The question was what biaxial strain in the (0001) plane brings the volume per atom of Co2NiSi6 (P-3m1) to 12.42 Å³, give or take 0.01 Å³. I searched for the answer with PBEsol in VASP. Of all the settings, only -1.5, -1, -0.5 and 0 % are open to me for runs.

Starting at 0 %, I got a value of 12.60 Å³. The value so far was too high. Since stretching a crystal usually gives it more volume, I knew which side to go to, and the next run at -0.5 % gave 12.51 Å³. A linear estimate from the two latest runs gives about -1.00 %. The nearest available setting is -1 %, and there the result was 12.42 Å³. This meets the target of 12.42 Å³ within the tolerance, and I ended the search after three runs.